Which biaxial strain in the (110) plane brings the minimum direct gap of SrF2 (fluorite) to 7.177 eV, within 0.009 eV, was established by successive vdW-DF-cx calculations with SIESTA 5.4.2. Only the settings -1.5, -0.75, 0, +0.75 and +1.5 % can be examined, as the runs are restricted to these values.

The search begins at -0.75 %, where the value is 7.151 eV.

Since the value falls short of the target and one run gives no indication of direction, the next calculation is placed at -1.5 %, yielding 7.173 eV.

That result falls within the tolerance, which brought the search to an end.